### Films with (110) faces that contain silver screened for a target work function

Which of 13 films with (110) faces that contain silver has a work function of 4.58 eV, within 0.05 eV? To answer this, the work function is calculated with PBE in GPAW 26.7.0 for one candidate after another. The table below lists the mean nearest-neighbour distance of every candidate, taken from earlier calculations.

| candidate | crystal structure | film | mean nearest-neighbour distance (Å) |
|---|---|---|---|
| Li2TiAg3(110) | – | 13 Å, Ti at the surface | 2.743 |
| TiAlAgRu(110) | F-43m | 6.6 Å | 2.630 |
| AgAu2Pt3(110) | – | 12 Å, Ag at the surface | 2.805 |
| LiCdAg2(110) | Heusler | 4.7 Å | 2.863 |
| NaYInAg(110) | P4mm | 7.7 Å | 3.111 |
| Li2AgSn(110) | Heusler | 6.9 Å | 2.766 |
| YInAg(110) | I4mm | 12.4 Å | 3.006 |
| AgAu(110) | P4/mmm | 6.2 Å | 2.903 |
| LiMgAgGe(110) | – | 9 Å, Mg at the surface | 2.726 |
| ScAg(110) | CsCl type | 4.9 Å | 2.813 |
| CoCu2Ag(110) | P4/mmm | 3.8 Å | 2.449 |
| Fe2CoAg(110) | Pmmm | 8.6 Å | 2.475 |
| Li2HfAg3(110) | – | 13 Å, Hf at the surface | 2.753 |

Since earlier results for films with (110) faces that contain silver mostly pair a larger mean nearest-neighbour distance with a smaller work function, the mean nearest-neighbour distance of each candidate serves as a guide to its work function.

First, NaYInAg(110) is calculated, giving 3.36 eV.

Since the value is too low, the next choice is LiMgAgGe(110), with a smaller mean nearest-neighbour distance of 2.726 Å. The result is 3.68 eV.

The result is below the target. We therefore move to a crystal with a smaller mean nearest-neighbour distance, namely CoCu2Ag(110) (2.449 Å), which gives 4.59 eV.

This is the crystal the search was looking for.